Calculations with PET-MAD-S 1.6, run in UPET 0.3.1, were set up to find the strain along [001] under uniaxial stress at which the density of ZrSiC2 (Cm) reached 4.939 g/cm³, give or take 0.005 g/cm³. Only a fixed set of settings was available for the simulations: -3, -2, -1 and 0 %.

At 0 %, the starting point, the result was 4.870 g/cm³. With the current value too low, the search drew on a basic fact: stretching a crystal usually lowers its density. Following it, the next run was made at −2 % and gave 4.937 g/cm³. That settled it. The result lay within the tolerance, and two runs had been enough.